**How I found the strain along [100] under uniaxial stress for a chosen density in GeSnBi2Te5 (Cm)**

I wanted to find the strain along [100] under uniaxial stress at which GeSnBi2Te5 (Cm) has a density of 6.582 g/cm³, give or take 0.007 g/cm³, and used PET-MAD-S 1.6 in UPET to get there. Runs are only possible at 0, +1.2, +2.4 and +3.6 %, so I'll stick to those.

At 0 % the first calculation gives 6.719 g/cm³. The current value is too high. I went to +1.2 % because stretching a crystal usually lowers its density, and that run returned 6.676 g/cm³. Linearly, the last two runs point to about +3.8 %. I used +3.6 %, the nearest available setting, which comes out at 6.583 g/cm³. That falls inside the tolerance, and the search took three runs in total.